Adjusting the pressure to reach a target density in Sn2Se3S (P-3m1)

For Sn2Se3S (P-3m1), we want to find the pressure at which the density comes to 5.775 g/cm³, within 0.010 g/cm³. We answer this with calculations using PBE+D3(BJ) in GPAW. Only the following settings are open to us for calculations: 0, 0.5, 1 and 1.5 GPa. Any answer must come from one of these.

The first run, at 0 GPa, gives 5.682 g/cm³.

At this point the result is too low. Here a basic fact helps us: pressure raises the density. Following it, we choose 0.5 GPa for the next run and obtain 5.775 g/cm³. We have reached 5.775 g/cm³ within the tolerance, and the search ends here.